Using MACE with MACE-MPA-0, we looked for the biaxial strain in the (010) plane at which Zn3Ni10Si3 (Amm2) attains a density of 7.903 g/cm³, accepting results within 0.006 g/cm³. Runs are available at -0.75, 0, +0.75 and +1.5 % and at no other settings.

At 0 %, the starting point, the result is 7.922 g/cm³.
The value so far is too high. Since stretching a crystal usually lowers its density, the next run moved to +1.5 %, which gave 7.868 g/cm³.
From a straight line through the last pair of results, the target should be reached near +0.53 %. The nearest setting available to us is +0.75 %, and it yields 7.893 g/cm³.
We could not find a setting within the tolerance of the target. The neighbouring settings 0 % and +0.75 % give results on either side of 7.903 g/cm³, and +0.75 % is the closer one at 7.893 g/cm³. A linear estimate between them reaches the target near +0.49 %.